Using PBEsol in the unnamed plane-wave code, we looked for the pressure at which the static permittivity of Li2TaNbO6 (R3) comes to 38.34, allowing a deviation of 0.30. The available runs are restricted to 0, 2, 4, 6 and 8 GPa, and intermediate settings were not computed.

We started at 6 GPa, which gives 36.98. The value is below the target, but a single run gives no direction, so we tried 4 GPa next and obtained 38.29. The target, 38.34, is thus reached within the tolerance after two runs, and the search ends.